**Pressure and the density of WSnO5 (Cm)**

Calculations with PBEsol in the unnamed code show at which pressure the density of WSnO5 (Cm) comes to 7.6 g/cm³, within 0.1 g/cm³. We can compute results at 0, 2.5, 5 and 10 GPa, and at no other setting.

First, a run at 2.5 GPa. It gives 7.3 g/cm³. A value that is too low calls for a change of setting. Since pressure raises the density, the change went toward 10 GPa. This gave 7.7 g/cm³. This matches the target within the tolerance, so the search ends after two runs. The runs suggest, by interpolation, that 7.6 g/cm³ is reached exactly at about 8.12 GPa.